A wanted effective electron mass and where to find it among crystals that contain lanthanum

The question is which of 14 crystals that contain lanthanum has an effective electron mass of 1.8 mₑ within 0.1 mₑ. To answer it, we calculate the effective electron mass with LDA in VASP, taking the candidates one by one.

From earlier calculations we already know the band gap of each candidate, as listed in the following table.

```
candidate     structure  band gap (eV)
La2Ag2Ge3O10     I4/mmm           0.37
LaYTa2O8             C2           3.98
LaAl2BiO6           R32           2.75
La2LuYO6             Pm           3.88
La2LuAlO6          C2/m           3.73
LaLuSc2O6         P-3m1           2.98
La2YScO6         P4/mmm           1.74
LaScAl2O6          Imm2           3.67
La2Ti3Ag2O10     I4/mmm           1.31
LaYO3                Cm           3.21
LaAl2BiO6          Imm2           2.89
LaAlO3             R-3c           3.90
CaLa2HfO6        P2_1/c           4.38
LaLuO3             P3m1           4.11
```

Within crystals that contain lanthanum, earlier results show that a larger effective electron mass is mostly found together with a larger band gap, and we let this guide the choice. We start with La2Ag2Ge3O10, whose effective electron mass comes out as 0.2 mₑ. As the last result is too low, we pick CaLa2HfO6, whose band gap of 4.38 eV is larger, and find 1.7 mₑ. With this result inside the tolerance, we have found the crystal we were looking for.